The task is to find, among 8 sheets that contain nitrogen, one whose ionisation energy is 6.3 eV, within 0.1 eV. Candidates are calculated one after another with HSE06@PBE in GPAW 26.7.0. These calculations start from structures that had already been relaxed with rev-vdW-DF2. The table below lists the band gap for each candidate, taken from earlier calculations.

```
candidate,form,band gap (eV)
MoSiH4N2,single layer,3.07
AsN,3 layers,2.31
LiH2NO3,single layer,4.46
Ge2BrN,single layer,1.45
BN,"turned 180°, B over N",5.77
Ge2NCl,single layer,1.43
InB2N3,2 layers,3.63
Ge2IN,2 layers,1.31
```

Earlier results for sheets that contain nitrogen show that those with a larger band gap mostly have a higher ionisation energy. We use this to guide the choice.

The calculation for AsN, our first candidate, gives an ionisation energy of 5.5 eV.

That's too low, so next is a crystal with a larger band gap: InB2N3, at 3.63 eV. It gives 6.3 eV.

That matches the target within the tolerance. This crystal is the one we were looking for.